Biaxial strain in the (001) plane required for a given strain normal to the plane of TiCoAuMo (P4mm)

Question: at which biaxial strain in the (001) plane does the strain normal to the plane of TiCoAuMo (P4mm) reach −1.3 %, within 0.2 %? Calculations with PET-OMAD-S in UPET 0.3.1 are used to answer it. The available settings are restricted to -1.6, -0.8, +0.8 and +1.6 %.

Starting point: −0.8 %, with a result of 0.9 %.

So far the result is too high. It is known that a crystal that is stretched in a plane usually gets thinner across it. The next setting is therefore +1.6 %, and it yields −1.4 %.

This meets the target of −1.3 % within the tolerance, and the search is complete after two runs.